Finding the strain along [100] under uniaxial stress that gives Mg3ZnO4 (Imm2) a chosen mean nearest-neighbour distance

We want to know the strain along [100] under uniaxial stress at which Mg3ZnO4 (Imm2) has a mean nearest-neighbour distance of 2.0191 Å, to within 0.0008 Å. The runs below were done with PBE in VASP. Keep in mind that runs exist for -2, -1, 0, +1 and +2 % only.

At 0 %, the first run gives 2.0236 Å. We know that stretching a crystal usually moves its atoms apart. With the value too high, the next run uses −1 % and gives 2.0190 Å. With this result the target of 2.0191 Å is met, and the search ends. Interpolation between the runs places an exact 2.0191 Å at about −0.98 %.